Finding the share of Al replaced by Ga that gives AlH3 (Fd-3m) the Young's modulus we want

For AlH3 (Fd-3m), we look for the share of Al replaced by Ga that brings the Young's modulus to 62.9 GPa, within 0.6 GPa. Each run uses PET-OMat-S in UPET. The settings we can actually compute are 0, 25, 50, 75 and 100 %, and that is the full list.

We begin with 75 %, which gives 61.8 GPa.

We need a higher value but can't tell the direction from one run, so we check 50 %. It gives 64.7 GPa.

Here the search runs out of settings. 62.9 GPa sits between what 50 % and 75 % give, and those two are neighbours, but each falls outside the tolerance. The best we have is 75 % at 61.8 GPa. A straight line between their results crosses 62.9 GPa near 66 %.